**Which crystal fits? A target band gap among crystals of space group C2/m**

The task is to find a crystal among 14 crystals of space group C2/m whose band gap is 5.59 eV. A deviation of 0.09 eV is allowed. We calculate one candidate after another with r2SCAN in GPAW. Structure relaxation was done separately, with PBEsol. The mean atomic mass is already known for each candidate. The table lists it.

| candidate | mean atomic mass (u) |
|---|---|
| Nb2S5 | 49 |
| ScInCu2O4 | 44 |
| ScAlCu2O4 | 33 |
| AlIn2Cu3O6 | 45 |
| In6CuAg | 108 |
| BaSn2PbS4 | 89 |
| InPb | 161 |
| Al2O3 | 20 |
| TaNbGa6 | 87 |
| Ta2MnSnO8 | 55 |
| Sr2NiTeO6 | 46 |
| PdBi2 | 175 |
| ScGaCu2O4 | 38 |
| Au4Mo | 177 |

The choice is guided by earlier results for crystals of space group C2/m. In those, the mean atomic mass and the band gap mostly move in opposite directions. A higher mean atomic mass therefore points to a smaller band gap. The first candidate is TaNbGa6. Its band gap comes out as 0.00 eV. Too low. We move to a lower mean atomic mass and choose Al2O3 (20 u). The result is 5.53 eV. The tolerance is met. We have found the crystal we were looking for.